Here is the question. At which share of Ga replaced by Al does the band gap of GaInAsP (I2_12_12_1) reach 1.682 eV, within 0.030 eV? We answer it with HSE06@PBE calculations in GPAW. The atoms were not relaxed in these runs. That step had been done before, with PBEsol. There are runs at 0, 25, 50, 75 and 100 %. Those are the only settings we can use.

The first run is at 50 %. It gives 1.604 eV. The result is too low. We need a second point to see the trend. At 75 % we get 1.735 eV. Look at 50 % and 75 %, which sit next to each other. The target 1.682 eV falls between their results. But neither one is close enough. Of the two, 75 % comes closest, at 1.735 eV. Drawing a line between them, we would hit the target near 65 %.